Among 10 crystals of space group Cmmm that contain rhodium, which one has a density of states near the Fermi level of 1.78 states/eV per atom to within 0.05 states/eV per atom? I find out by calculating candidates one by one with PBEsol, in Quantum ESPRESSO. The mean atomic mass of each candidate is already known and is listed below.

\begin{tabular}{lr}
\hline
candidate & mean atomic mass (u) \\
\hline
RhRu & 102.0 \\
Zr3Cu2Rh & 83.9 \\
PtRhO4 & 60.3 \\
CuRh & 83.2 \\
RhWS2O2 & 63.8 \\
YRhRu2Si2 & 75.0 \\
Pt3Rh & 172.0 \\
Fe2CoRh & 68.4 \\
Al4CuRh & 45.7 \\
Al4NiPt2Rh & 82.5 \\
\hline
\end{tabular}

For crystals of space group Cmmm that contain rhodium, earlier results show that a higher density of states near the Fermi level mostly comes with a higher mean atomic mass. This guides my choice among the candidates.

A first calculation, for PtRhO4, gives a density of states near the Fermi level of 0.65 states/eV per atom. That is too low, so I turn to a crystal with a higher mean atomic mass: RhRu, whose mean atomic mass is 102.0 u. It gives 1.71 states/eV per atom. Too low. I therefore pick Pt3Rh, whose mean atomic mass is higher at 172.0 u, and obtain 1.81 states/eV per atom. So this is the crystal the search was meant to find.